The target is a lattice parameter a of 3.1488 Å for Hf2TiRuN4 (Pmmm), within 0.0010 Å. The setting to vary is pressure. Each run uses PBE in VASP. The settings at which a calculation may be performed are restricted to 0, 2, 4 and 6 GPa.

The first run is at 0 GPa. It gives 3.1623 Å. So far the result was too high. It is known that pressure usually shortens the lattice parameters. That pointed to 4 GPa as the next setting. The run gave 3.1490 Å. The target is 3.1488 Å, and this is within the tolerance. We stop here.